**Finding a crystal with a target maximum zone-centre phonon frequency without LO shift among crystals of two elements**

Using TPSS in VASP, we compute the maximum zone-centre phonon frequency without LO shift of 15 crystals of two elements one by one until a candidate reaches 225.25 cm⁻¹ within 10.00 cm⁻¹. Earlier calculations give the following values of mean nearest-neighbour distance for the candidates.

\begin{tabular}{lr}
\hline
candidate & mean nearest-neighbour distance (Å) \\
\hline
TiSi (Cmmm) & 2.63 \\
AlAs (wurtzite) & 2.47 \\
LaSb (rock salt) & 3.27 \\
InN (wurtzite) & 2.18 \\
Al2Pd (antifluorite) & 2.56 \\
CdTe (wurtzite) & 2.86 \\
HfGe (rock salt) & 2.69 \\
PbSe (rock salt) & 3.10 \\
GaSb (zinc blende) & 2.67 \\
ZrN (rock salt) & 2.30 \\
CdS (zinc blende) & 2.57 \\
CdAg (CsCl type) & 2.89 \\
HgS (zinc blende) & 2.60 \\
AlAs (zinc blende) & 2.47 \\
LaSn3 (Cu3Au type) & 3.38 \\
\hline
\end{tabular}

The choice of candidates follows a trend seen in earlier results for crystals of two elements. In these, a larger mean nearest-neighbour distance usually comes with a lower maximum zone-centre phonon frequency without LO shift. The search begins with CdTe, which yields 134.18 cm⁻¹. Since the result is too low, the next candidate has a smaller mean nearest-neighbour distance. TiSi (2.63 Å) gives 371.66 cm⁻¹. From a straight line through the two most recent results, the target corresponds to a mean nearest-neighbour distance of about 2.77 Å. The closest remaining crystal is HfGe (2.69 Å), with a result of 230.06 cm⁻¹. This crystal fulfils the criterion, which concludes the search.